For YB2 (P6/mmm), the share of Y replaced by Hf is sought at which the transverse speed of sound equals 5.24 km/s within a tolerance of 0.04 km/s. The transverse speed of sound is calculated with PBEsol using Quantum ESPRESSO 7.5. Calculations are available only at 0, 33.3, 66.7 and 100 %.

The first run, at 66.7 %, gives 4.98 km/s.

The value is lower than the target. To establish which way to proceed, a second calculation is performed at 100 %, which yields 4.71 km/s.

The last two results, joined by a straight line, point to about 35 %. The nearest available setting is used, at 33.3 %, and gives 5.22 km/s.

This satisfies the tolerance. The search therefore ends, having required three runs in total.